Finding the biaxial strain in the (111) plane that gives MgO (rock salt) a target minimum direct gap

This search looks for the biaxial strain in the (111) plane that brings the minimum direct gap of MgO (rock salt) to 6.01 eV within 0.03 eV, using VASP 6.6.1 with LAK. You can choose from -3.6, -2.4, -1.2 and 0 %. Other settings cannot be run.

Running at -3.6 % first, we obtain 6.44 eV. With the first run at the end of the range already too high, every remaining candidate lies on one side. The workflow picks -1.2 % and obtains 6.12 eV. Drawing a straight line through the last two points puts the target near -0.4 %. We run at 0 %, the closest setting we can use, and get 5.95 eV. The search ends without a match. The target 6.01 eV lies between the results for -1.2 % and 0 %, which are neighbouring settings, but neither result is within the tolerance. The closest is 0 %, with 5.95 eV. A straight line between the two results reaches the target at about -0.4 %.